To find the strain along [010] under uniaxial stress at which the mean nearest-neighbour distance of Zr2TiTaSi4 (Pmm2) is 2.6429 Å, within 0.0008 Å, I ran a series of calculations with PBE in Quantum ESPRESSO 7.5. I should add that I can only run the calculations at 0, +0.8, +1.6 and +2.4 % and at nothing in between.

The first run, at 0 %, gave 2.6375 Å.

The value so far was too low, and since stretching a crystal usually moves its atoms apart, the next setting had to lie on the side that corrects this. I chose +1.6 %, which gave 2.6476 Å.

A straight line through the last two runs reaches the target at about +0.86 %, and the nearest setting available is +0.8 %, which gave 2.6425 Å.

Since this lies within the tolerance, the search was complete after three runs.

Here are all the runs I just described, in the order I made them:

```
strain (%)  mean nearest-neighbour distance (Å)
0                                        2.6375
1.6                                      2.6476
0.8                                      2.6425
```